How the pressure must be set to reach the wanted maximum zone-centre phonon frequency without LO shift in SiGe (Pmma)

We seek the pressure at which SiGe (Pmma) has a maximum zone-centre phonon frequency without LO shift of 506.51 cm⁻¹ (tolerance 4.00 cm⁻¹). The maximum zone-centre phonon frequency without LO shift is calculated with PBEsol, using CP2K 2026.2. Restrict the search to 0, 1.5, 3 and 6 GPa, since these are the only settings at which runs can be carried out.

Run 1 at 0 GPa: 477.61 cm⁻¹. Since the first run was already at an end of the range and came out too low, all remaining settings lie on one side. 3 GPa is next and gives 498.73 cm⁻¹. Not far enough yet. Going on to 6 GPa gives 517.63 cm⁻¹. The search ends without a match. Settings 3 GPa and 6 GPa sit next to each other and bracket 506.51 cm⁻¹, but both miss the tolerance. Of the two, 3 GPa comes closest with 498.73 cm⁻¹. Interpolating linearly gives an estimate of about 4.2 GPa for the target.